Matching a target bulk modulus within a set of crystals that contain lithium

Calculations with PBEsol in GPAW, performed for one candidate at a time, were used to find which of 11 crystals that contain lithium has a bulk modulus of 38 GPa, within 2 GPa. Values of the volume per atom from earlier calculations are available for all candidates and are collected in the table below.

```
candidate,volume per atom (Å³)
Li2AlPd (F-43m),13.90
Li3Pd (I4/mmm),14.47
Li2AlAg (Heusler),14.94
Li3BrCl2 (I4/mmm),17.61
Li3P (P6_3/mmc),14.64
Li3Au (Fm-3m),15.30
LiGa2Ir (Heusler),13.72
LiInTl2Cl6 (P4/mmm),25.63
SrLi2Ga2 (I4/mmm),21.65
Li2HCl (R-3m),12.85
NaLi3H4 (Pm-3m),9.64
```

Earlier results for crystals that contain lithium show that those with a larger volume per atom mostly have a lower bulk modulus, and this trend guided the choice of candidates. The first candidate, Li2AlAg, gives a bulk modulus of 49 GPa. Next, Li3Au was chosen for its larger volume per atom of 15.30 Å³, since the previous value was too high. It yields 37 GPa. With this result within the tolerance, the crystal meets the target of 38 GPa, and no further candidates were examined.